For SiGe (R-3m), the biaxial strain in the (10-10) plane is varied until the volume per atom comes to 23.62 Å³ within 0.05 Å³. Runs use tblite 0.8.0 with GFN1-xTB. Each run must use one of the following settings: 0, +1, +2 and +3 %.

A first run at 0 % yields 23.04 Å³. With the value too low, the search moves toward +2 % because stretching a crystal usually gives it more volume. That run gives 23.65 Å³. This meets the target 23.62 Å³ within the tolerance. The search ends here, after two runs. An exact value of 23.62 Å³ would lie at about +1.90 %, by interpolation.